## Picking one of the crystals that contain tantalum by its mean nearest-neighbour distance

Which of 11 crystals that contain tantalum reaches a mean nearest-neighbour distance of 2.183 Å, within 0.020 Å? We compute candidates one by one using LDA in Quantum ESPRESSO. Each candidate comes with a known mean atomic mass, as follows:

| candidate | structure | mean atomic mass (u) |
|---|---|---|
| Ba2TaBiO6 | Fm-3m | 76.06 |
| TaCuIr3W | R3m | 167.50 |
| TaAgO3 | cubic perovskite | 67.36 |
| TaNO | P2_1/c | 70.32 |
| NaTaO3 | cubic perovskite | 50.39 |
| NaLiTaNbO6 | R3 | 39.98 |
| CaTaCo5Ni5 | Cmm2 | 67.43 |
| Ta2NbN3 | Ima2 | 82.80 |
| TaNi2Pb | Heusler | 126.38 |
| HfTaNb2N4 | P2/m | 75.16 |
| Ta4NbC5 | R-3m | 87.68 |

Among crystals that contain tantalum, a higher mean atomic mass mostly goes with a larger mean nearest-neighbour distance, according to earlier results. The search uses this to pick candidates. We start with NaTaO3 and get 2.111 Å. The result lies below the target. Next is TaAgO3, whose mean atomic mass is higher (67.36 u), and it yields 2.115 Å. Since the value is too low, we try Ba2TaBiO6, which has a higher mean atomic mass (76.06 u). Result: 2.202 Å. That settles it. This crystal is the one sought, found after three runs.